Here we search 10 films with (010) faces that contain sulfur for a surface energy of 0.54 J/m², to within 0.04 J/m². Each candidate is calculated in turn with LDA, using CP2K. From previous calculations, the mean nearest-neighbour distance of every candidate is known. The table lists them.

| candidate | crystal structure | film | mean nearest-neighbour distance (Å) |
|---|---|---|---|
| Ge3TeSeS(010) | Cm | 5.9 Å | 2.46 |
| SnPb2S3(010) | Immm | 8.8 Å | 2.79 |
| Cd2HgTe2S(010) | Imm2 | 8.9 Å | 2.62 |
| Ge2TeS(010) | Cm | 10.0 Å | 2.49 |
| CoSbS(010) | Pmn2_1 | 9.7 Å | 2.26 |
| SnS(010) | Pnma | 6.0 Å | 2.46 |
| Zn3Hg2SeS4(010) | Imm2 | 7.9 Å | 2.32 |
| BiSbTe2S(010) | Pm | 10.5 Å | 2.71 |
| GeSnS2(010) | Cm | 5.9 Å | 2.40 |
| TiMo2S4(010) | C2/m | 4.7 Å | 2.32 |

Previous results for films with (010) faces that contain sulfur point to a simple pattern. Where the mean nearest-neighbour distance is larger, the surface energy is mostly lower, and the search follows that.

For the first candidate, CoSbS(010), the calculated surface energy is 1.57 J/m². Above target. Next is BiSbTe2S(010), chosen for its larger mean nearest-neighbour distance (2.71 Å), and it gives 0.48 J/m². Since the value falls short, we turn to Cd2HgTe2S(010), with a smaller mean nearest-neighbour distance of 2.62 Å. The result is 0.31 J/m². The value for Cd2HgTe2S(010) drifted away from the target despite its mean nearest-neighbour distance. So mean nearest-neighbour distance is not all that matters, and the search carries on. Since the value falls short, we turn to Ge2TeS(010), with a smaller mean nearest-neighbour distance of 2.49 Å. The result is 0.47 J/m². The result is below the target. Moving to a smaller mean nearest-neighbour distance, we try Ge3TeSeS(010) (2.46 Å), which gives 0.52 J/m². That is a match, which ends the search after five runs.